This entry records the search for the biaxial strain in the (001) plane at which the minimum direct gap of AlAs (zinc blende) reaches 2.65 eV, within 0.02 eV. Each run is an HSE06@PBE calculation performed in GPAW 26.7.0. The crystal structures had been relaxed with PBEsol before these calculations were performed. Calculations are available only at the following settings: 0, +0.75, +1.5 and +2.25 %.

A first calculation at 0 % returns 2.77 eV.

At the extreme setting used first, the value was too high. This leaves only the settings on one side to be tried. The run at +1.5 % gives 2.54 eV.

A linear estimate based on the last two results places the target near +0.78 %. The closest setting that can be used is +0.75 %, and it yields 2.66 eV.

With this result inside the tolerance, the search is complete after three runs.

Each of the preceding runs appears below, listed in the order of calculation.

| strain (%) | minimum direct gap (eV) |
|---|---|
| 0 | 2.77 |
| 1.5 | 2.54 |
| 0.75 | 2.66 |